The goal is a density of 11.17 g/cm³ for WMo2C3 (P-6m2), give or take 0.01 g/cm³. The question is what pressure gets there. We use r2SCAN calculations in the unnamed plane-wave code to find out. Runs were possible at a fixed set of settings only. These were 0, 3, 6 and 9 GPa.

We start at 0 GPa. The result is 11.00 g/cm³. The current value is too low. Here the physics helps, since pressure raises the density. The next setting is therefore 3 GPa. It gives 11.08 g/cm³. Fitting a straight line to the last two runs gives about 6.4 GPa. So the next run is at 6 GPa. It gives 11.17 g/cm³. That is within the tolerance, and the search ends.

All of these runs are collected in the table below. They appear in the order they were made.

| pressure (GPa) | density (g/cm³) |
|---|---|
| 0 | 11.00 |
| 3 | 11.08 |
| 6 | 11.17 |